For AlNi2Bi (Pmn2_1), we look for the share of Bi replaced by Sb that gives a mean nearest-neighbour distance of 2.449 Å (within 0.002 Å). Calculations with LDA in VASP 6.6.1 will tell us. Keep in mind that we cannot pick any setting we like. Runs exist for 0, 25, 50, 75 and 100 % and nothing else.

First try: 0 %. This gives 2.465 Å. The first run sat at the edge of the available settings. Its result was too high, so every remaining candidate lies on one side. We try 50 % and get 2.450 Å. This is within the tolerance, and the search ends. In total we made two runs.